Which pressure gives VB2 (P6/mmm) the wanted Young's modulus

The question is at which pressure the Young's modulus of VB2 (P6/mmm) reaches 655.9 GPa, within 4.0 GPa. I answered it with PBEsol calculations in VASP 6.6.1. Calculations can only be done at 0, 5, 10 and 15 GPa.

The first run is at 15 GPa and gives 682.9 GPa.

The opening run was at the limit of the settings and gave too high a value. All other settings are therefore on the same side, and 10 GPa came next. It returned 655.0 GPa.

That result is within the tolerance of the target, which ends the search.